# Target in-plane stress for La2GaAu4Sb (R-3m) through adjustment of the biaxial strain in the (10-10) plane

For La2GaAu4Sb (R-3m), we search for the biaxial strain in the (10-10) plane that brings the in-plane stress to 1.2 GPa within 0.1 GPa. Each run is a PBEsol calculation in VASP. Only the settings -2.4, -1.2, +1.2 and +2.4 % can be computed, and the search is restricted to these values.

At -2.4 %, the first calculation gives -1.0 GPa. The result so far is too low, and more stretching needs more tensile stress. On that basis the search continues with -1.2 %, which returns -0.5 GPa.

The last two points, joined by a straight line, suggest about +2.9 %. We take the nearest available setting, +2.4 %, which gives 1.3 GPa. This meets the target of 1.2 GPa within the tolerance, so no further runs are needed.